With PBE in VASP, 11 point defects in crystals that contain silicon are calculated one at a time until a maximum gap near the Fermi level within 0.060 eV of 0.365 eV is found. Earlier calculations give the following values of distance to the site's neighbours for the candidates.

```
candidate   crystal structure                      defect  mean distance to neighbours (Å)
Hf2SiGeO8                 I-4                     6.25% N                             1.83
Si3Ge                   P-4m2  Ga-doped, cell of 32 atoms                             2.41
Li2MoSiTe6                 Cm  Se-doped, cell of 30 atoms                             2.55
Si2PbN4                 I-42d  Sb-doped, cell of 28 atoms                             2.01
MgSiN2                   P3m1   C-doped, cell of 36 atoms                             1.73
Hf3Si3N8                   R3                     6.25% C                             1.91
SiGeN2O                  P2_1  Sb-doped, cell of 30 atoms                             2.07
ZnSiO3                   Imm2                      25% Al                             1.79
Si13Ge                    R3m                    2.56% Sb                             2.60
HfSiC2                     Cm                      10% Sc                             2.16
SiGe5N8                    Pm                     6.25% O                             1.91
```

Earlier results for point defects in crystals that contain silicon show that those with a larger distance to the site's neighbours mostly have a smaller maximum gap near the Fermi level. This guides the choice of candidates.

The search starts with Hf3Si3N8 with 6.25% C, which gives 1.526 eV. Since the value lies above the target, Ga-doped Si3Ge is chosen for its larger distance to the site's neighbours of 2.41 Å. Its result is 0.321 eV. This crystal meets the target of 0.365 eV, which concludes the search after two runs.